Which of 12 crystals of space group P3m1 reaches a band gap of 1.37 eV within 0.05 eV? I address this with PBE+D3(BJ) calculations in GPAW, one candidate after another. The structures used here had been relaxed beforehand with PBEsol, a different method.

For guidance, the table below gives the known mean atomic mass of each candidate.

```
candidate,mean atomic mass (u)
Ga6AsP5,54.0
AlGaInP3,50.7
Hg3SeS2,124.1
BeGeSb2,81.3
Ga3As2P,65.0
Al3Sb2As,66.6
BeGeBi2,124.9
GaAlSb2,85.1
Mg2Zn3CdS6,45.8
GaAgTeSe,96.0
Al2GaAs2P,50.8
BeGeAs2,57.9
```

Since earlier results for crystals of space group P3m1 mostly pair a higher mean atomic mass with a smaller band gap, I use the mean atomic mass to pick which candidate to try.

For the first candidate, BeGeSb2, the calculation gives 0.00 eV.

Since the value is too low, the next candidate should have a lower mean atomic mass. I take Mg2Zn3CdS6 (45.8 u), which yields 1.83 eV.

From a linear estimate based on the last two results, I expect the target near a mean atomic mass of 54.7 u. The nearest remaining candidate is Ga6AsP5, at 54.0 u, which yields 1.37 eV.

I therefore take this crystal as the one I was looking for, since its result meets the target within the tolerance. In total I made three runs.